The aim is to find the strain along [1-100] under uniaxial stress at which HfSiC2 (P3m1) has a volume per atom of 12.826 Å³, to within 0.006 Å³. The runs use LDA in VASP. Calculations can be done at 0, +1, +2 and +3 % and at no other setting.

We start at 0 % and get 12.733 Å³. So far the result is too low. We know that stretching a crystal usually gives it more volume. That points to +2 %, which gives 12.823 Å³. That matches 12.826 Å³ within the tolerance, so no more runs are needed.